This part concerns ZnTe (wurtzite). Using AM05 calculations in Quantum ESPRESSO 7.5, I search for the biaxial strain in the (0001) plane at which its volume per atom is 27.825 Å³, give or take 0.070 Å³. Runs are possible only at -3.6, -2.4, -1.2 and 0 %, so the answer has to come from these settings.

At −2.4 % I get 27.304 Å³. The value so far was too low. Since stretching a crystal usually gives it more volume, I moved to 0 %, on the side this points to, and obtained 28.298 Å³. On a linear estimate through the last two runs, the target lies at about −1.1 %. I used −1.2 %, the nearest available, and obtained 27.799 Å³. With that, the target of 27.825 Å³ is met within the tolerance, after three runs in total.